Tuning the pressure of Cu (diamond) by volume per atom

For Cu (diamond), the volume per atom is sought at which the pressure equals 4.7 GPa to within 0.4 GPa. The runs use revPBE in the unnamed code. Calculations can be done at 18.291, 19.086, 19.883, 20.677, 21.472 and 22.267 Å³ and at no other setting.

Starting at 19.883 Å³, the result is 0.0 GPa. It is known that a smaller volume means a higher pressure. With the current value too low, the search continues at 19.086 Å³, which yields 2.1 GPa. The last two runs, joined by a straight line, point to about 18.10 Å³. At 18.291 Å³, the nearest setting available, the result is 4.9 GPa. With this value the target of 4.7 GPa is met, and no further run is needed.